**Finding a crystal with a given shear modulus among crystals with the half-Heusler structure**

The task: among 9 crystals with the half-Heusler structure, find one with a shear modulus of 64.3 GPa, give or take 2.0 GPa. Each candidate is calculated separately with PET-OMat-S, using UPET 0.3.1.

From earlier calculations we already know the formation energy of every candidate:

| candidate | formation energy (eV/atom) |
|---|---|
| ZrPdGe | -0.78 |
| LiCeBi | -0.40 |
| TaFeSb | -0.28 |
| MnPtP | -0.28 |
| TmNiAs | -0.95 |
| NiCuSi | -0.09 |
| CoPtSi | -0.54 |
| HfGaAu | -0.50 |
| ZrCoAs | -0.88 |

Earlier results for crystals with the half-Heusler structure show that those with a higher formation energy mostly have a lower shear modulus. We use this to guide the choice.

Starting with NiCuSi, we get 12.9 GPa.

This is too low, so a crystal with a lower formation energy is chosen next: ZrPdGe, with a formation energy of -0.78 eV/atom. It gives 50.4 GPa.

Being below the target, the result points to a lower formation energy. For TmNiAs (formation energy -0.95 eV/atom), the calculation gave 63.8 GPa.

That matches the target of 64.3 GPa, so the search ends with this crystal.